# Finding the pressure that gives ScNbO4 (P-4m2) the lattice parameter c we want

The question here is simple: which pressure gives ScNbO4 (P-4m2) a lattice parameter c of 5.1191 Å, to within 0.0100 Å? We answer it step by step with MACE-MPA-0 calculations in MACE 0.3.16. Each calculation has to use one of the settings listed here: 0, 4, 8 and 16 GPa.

We begin at 0 GPa, which gives 5.2350 Å.

At the moment the value is too high. It helps to recall that pressure usually shortens the lattice parameters. Following this, we choose 8 GPa, and the result is 5.1207 Å.

That falls within the tolerance, and the search is complete.